This search runs through 13 crystals with the rock-salt structure, one SevenNet-l3i5 calculation in SevenNet at a time, until a Debye temperature of 320 K, within 20 K, turns up. The search can draw on the mean atomic mass, known for all candidates and listed below.

| candidate | mean atomic mass (u) |
|---|---|
| LaN | 76 |
| PbSe | 143 |
| PbS | 120 |
| TaC | 96 |
| YSe | 84 |
| GdAs | 116 |
| TiN | 31 |
| NbC | 52 |
| ErS | 100 |
| VC | 31 |
| PtSe | 137 |
| PbTe | 167 |
| MnS | 43 |

Earlier results for crystals with the rock-salt structure show that those with a higher mean atomic mass mostly have a lower Debye temperature. This trend guides the choice of candidates.

First up is PbSe, yielding 176 K. To raise the value, we try GdAs, with a mean atomic mass of 116 u, which is lower. It returns 247 K. Drawing a straight line through the latest two points, we expect the target at a mean atomic mass of about 88 u. YSe, with 84 u, is the nearest choice and returns 232 K. The value for YSe moves the wrong way. Other factors besides the mean atomic mass are at work, so we keep searching. Since the value lies below the target, we choose LaN for its lower mean atomic mass, 76 u. Its result is 328 K. The result meets the target of 320 K, so this crystal is the answer.